Calculations with PBE in VASP are used to find a suitable biaxial strain in the (0001) plane for AlBi3O6 (R3). The target is a volume per atom of 15.046 Å³. The tolerance is 0.030 Å³. Calculations are restricted to the settings -3, -1.5, 0, +1.5 and +3 %.

Run one uses -3 %. It yields 14.396 Å³.

The current value is too low. It is known that stretching a crystal usually gives it more volume. The search therefore moves to 0 %, which gives 14.627 Å³.

More change in the same direction is needed. The next run uses +3 %. It yields 15.040 Å³.

This meets the tolerance. The workflow ends the search.